**Crystals of space group C2/m: selection by mean nearest-neighbour distance**

Calculations with r2SCAN in the unnamed code, made for one candidate at a time, are used to identify which of 10 crystals of space group C2/m has a mean nearest-neighbour distance of 1.963 Å, within 0.020 Å. Each candidate's mean atomic mass, known beforehand, is given in the following table.

```
candidate,mean atomic mass (u)
ScAlIn2O6,39.76
Lu2ScAlO6,51.79
Si,28.09
Cd2Ge3,88.54
Ga2O3,37.49
ScAlGa2O6,30.74
Ge,72.63
Al2O3,20.39
La2ScGaO6,48.85
In2O3,55.53
```

For crystals of space group C2/m, earlier results indicate that the mean nearest-neighbour distance is mostly larger where the mean atomic mass is higher. This trend guides the choice.

1. First in line is La2ScGaO6. Its calculated mean nearest-neighbour distance is 2.071 Å.
2. Since the result exceeds the target, the next candidate is ScAlIn2O6, with a lower mean atomic mass of 39.76 u. Its result is 1.959 Å.

The result matches the target of 1.963 Å within the tolerance, so this is the crystal that was looked for.